A wanted formation energy among crystals of space group Cmcm

We calculate the formation energy of 12 crystals of space group Cmcm one after another, with LDA in Quantum ESPRESSO, until one lands within 0.10 eV/atom of -2.68 eV/atom. The mean atomic mass of each candidate, known beforehand, appears below.

```
candidate  mean atomic mass (u)
HfSi                     103.29
LiV2O5                    23.60
Sc2AlN3                   26.49
Ni2Pt                    104.16
LiNb2O5                   34.09
TiTa2                    136.59
TiNi                      53.28
MgSn2O5                   42.71
YGa                       79.31
SrSi6                     36.59
LaSi6                     43.92
ZrSi                      59.65
```

For crystals of space group Cmcm, earlier results link a higher mean atomic mass to a higher formation energy in most cases. The search uses this to pick candidates. The search begins with MgSn2O5, whose formation energy is -2.22 eV/atom. That is too high, so the next candidate has a lower mean atomic mass: Sc2AlN3, at 26.49 u. It gives -1.98 eV/atom. Against the rule of thumb, Sc2AlN3 lands further from the target. The mean atomic mass is clearly not the only factor. Since the value is too high, we choose LiV2O5, whose mean atomic mass is lower at 23.60 u. Its result is -2.63 eV/atom. This crystal meets the target of -2.68 eV/atom. The search ends after three runs.